# Finding a desired minimum direct gap among crystals of space group P-6m2

Target: a minimum direct gap of 1.63 eV, within 0.03 eV. Candidates: 12 crystals of space group P-6m2. Method: rVV10 in the unnamed plane-wave code, one candidate per run. The table lists the mean nearest-neighbour distance of each candidate, taken from earlier calculations.

<table>
<tr><th>candidate</th><th>mean nearest-neighbour distance (Å)</th></tr>
<tr><td>AlB5N6</td><td>1.53</td></tr>
<tr><td>BeSnS2</td><td>2.32</td></tr>
<tr><td>CrMoS4</td><td>2.38</td></tr>
<tr><td>WSeS</td><td>2.51</td></tr>
<tr><td>Al2PN</td><td>2.11</td></tr>
<tr><td>GeSiC2</td><td>1.84</td></tr>
<tr><td>MoTe2</td><td>2.76</td></tr>
<tr><td>WMoSe4</td><td>2.57</td></tr>
<tr><td>BP</td><td>1.86</td></tr>
<tr><td>GaBPN</td><td>1.86</td></tr>
<tr><td>ScPbPI2</td><td>2.98</td></tr>
<tr><td>ScPbAsBr2</td><td>2.90</td></tr>
</table>

The choice follows a trend from earlier results for crystals of space group P-6m2: where the mean nearest-neighbour distance is larger, the minimum direct gap is mostly smaller.

The first candidate is WMoSe4. Its minimum direct gap comes out at 1.18 eV. Since this is too low, a crystal with a smaller mean nearest-neighbour distance is taken next: BeSnS2, with a mean nearest-neighbour distance of 2.32 Å, which gives 1.28 eV. Since the value is too low, we try BP. Its mean nearest-neighbour distance of 1.86 Å is smaller. The result is 0.82 eV. BP breaks the rule of thumb. Its result lies further from the target. Other factors besides mean nearest-neighbour distance matter. The search continues. Since the value is too low, we try AlB5N6. Its mean nearest-neighbour distance of 1.53 Å is smaller. The result is 3.28 eV. Linear estimate: a mean nearest-neighbour distance of about 1.75 Å. Nearest remaining candidate: GeSiC2, at 1.84 Å. Result: 1.63 eV. The result is close enough to 1.63 eV, so this is the crystal looked for.